Here I try to find, out of 11 crystals that contain molybdenum, one whose formation energy is -0.520 eV/atom within 0.050 eV/atom. Each candidate is calculated separately with LDA in Quantum ESPRESSO. The mean atomic mass of each candidate is already known and is listed below.

\begin{tabular}{lr}
\hline
candidate & mean atomic mass (u) \\
\hline
NbWMo (Fmm2) & 124.23 \\
NbMoN2 (Pmm2) & 54.22 \\
NbMo (CsCl type) & 94.43 \\
Mo2N (R-3m) & 68.64 \\
MoO2 (P4\_2/mnm) & 42.65 \\
NbMo (I4\_1/amd) & 94.43 \\
MoP (NiAs type) & 63.46 \\
Mn3Mo3Sn2 (Pm) & 86.26 \\
W2MoSi6 (C222) & 70.24 \\
ZrRu2MoN2 (P4mm) & 69.55 \\
PtWMo2 (P4/mmm) & 142.71 \\
\hline
\end{tabular}

I chose candidates with this in mind: among crystals that contain molybdenum, earlier results show that the formation energy is mostly higher where the mean atomic mass is higher.

Starting with NbMo (I4_1/amd), I obtain a formation energy of -0.087 eV/atom. That is too high, so I take a crystal with a lower mean atomic mass next: ZrRu2MoN2, with 69.55 u. It gives -0.028 eV/atom. Contrary to the rule of thumb, ZrRu2MoN2 took the value further from the target. The mean atomic mass clearly does not decide everything, and I go on. Since the value is above the target, I choose NbMoN2, whose mean atomic mass is lower at 54.22 u. Its result is -1.177 eV/atom. A linear estimate from the last two results points to a mean atomic mass near 62.99 u. The closest remaining candidate is MoP, at 63.46 u, which gives -0.725 eV/atom. From a straight line through the last two points, the target should lie at a mean atomic mass of about 67.65 u. Among the remaining crystals, Mo2N at 68.64 u is closest. It gives -0.541 eV/atom. This crystal meets the target of -0.520 eV/atom, which ends the search.